### Finding which of the crystals of space group I-42d reach a wanted elastic constant C33

The aim is to find which of 13 crystals of space group I-42d has an elastic constant C33 of 49.3 GPa, within 6.0 GPa. The elastic constant C33 is calculated for one candidate at a time, with MACE-MPA-0 in MACE 0.3.16.

The candidates are listed below together with their mean nearest-neighbour distance. Each value is taken from earlier calculations.

```
candidate  mean nearest-neighbour distance (Å)
AlAgO2                                  1.9450
ZnSnAs2                                 2.5333
In2AsP                                  2.6077
BeCuO2                                  1.7366
Al2CO                                   1.9398
MgSnN2                                  2.0999
CdSnSb2                                 2.8566
ZrS2                                    2.4357
Ga2SiS                                  2.4026
TiCdN2                                  2.0222
Ga2GeS                                  2.4391
Si2GeC                                  2.0528
CuSnAs2                                 2.4606
```

Earlier results for crystals of space group I-42d show that those with a larger mean nearest-neighbour distance mostly have a lower elastic constant C33. This guides the choice of candidates. ZnSnAs2 is calculated first. The result is 79.9 GPa. Since the result is too high, In2AsP is chosen next for its larger mean nearest-neighbour distance of 2.6077 Å. It yields 81.7 GPa. The rule of thumb fails for In2AsP, whose result moved away from the target. The mean nearest-neighbour distance does not determine everything. Since the result lies above the target, a crystal with a larger mean nearest-neighbour distance is taken next: CdSnSb2, at 2.8566 Å, which gives 47.7 GPa. This value is within the tolerance. The search thus ends after three runs with this crystal.